For As2Se3 (single layer), we need the share of Se replaced by S at which its ionisation energy comes to 5.324 eV within 0.030 eV. We find it with LDA runs in GPAW 26.7.0. Before these calculations, the crystal structures were relaxed with PBEsol. Any run has to use one of 0, 33.3, 83.3 and 100 %.

The first run, at 0 %, gives 5.174 eV.

Starting from an extreme setting left just one direction open once the first value proved too low. Next in line is 83.3 %, which yields 5.599 eV.

From a straight line through the two latest results, the target should lie near 29 %. The closest setting, 33.3 %, gives 5.304 eV.

Since this falls within the tolerance, no further run is needed.